At what biaxial strain in the (11-20) plane does the band gap of MgTe (wurtzite) come to 3.139 eV, give or take 0.010 eV? This search answers the question with HSE06@PBE calculations run in GPAW 26.7.0. The crystal structures used here had been relaxed beforehand with PBE. Runs are available at 0, +0.8, +1.6 and +2.4 % and at no other settings.

Starting at +1.6 %, we get a result of 2.953 eV. This is too low. With a single run we cannot tell which direction to move, so a second run is made at +0.8 %. It gives 3.053 eV. The linear estimate from the last two runs is about +0.11 %. The nearest setting we can use is 0 %, and it gives 3.136 eV. This is within the tolerance, so the search is complete.